**The Fermi velocity of NbN (NiAs type) as a function of pressure, with a search for a target value**

The question is which pressure brings the Fermi velocity of NbN (NiAs type) to 4.73 ×10⁵ m/s within 0.02 ×10⁵ m/s. I calculate this with PW91 in FLEUR MaX-R8.1. The geometries used here had been relaxed with PBEsol in advance. Runs were possible only at 0, 4, 8 and 12 GPa, so the answer is limited to these settings.

Starting at 12 GPa, I get 4.94 ×10⁵ m/s. At the extreme setting used first, the computed value is too high. The remaining settings lie on a single side, and 8 GPa is taken next. It gives 4.86 ×10⁵ m/s. A linear estimate from the last two runs puts the target near 1.5 GPa, so I run at 0 GPa, the closest available setting. It gives 4.70 ×10⁵ m/s. I next take 4 GPa, between 0 GPa and 8 GPa, since the target lies between their results. This gives 4.78 ×10⁵ m/s. No setting meets the tolerance. The target of 4.73 ×10⁵ m/s lies between the results for 0 GPa and 4 GPa, which are neighbours, but neither is close enough. The closest is 0 GPa with 4.70 ×10⁵ m/s, and a straight line between the two results reaches the target at about 1.5 GPa.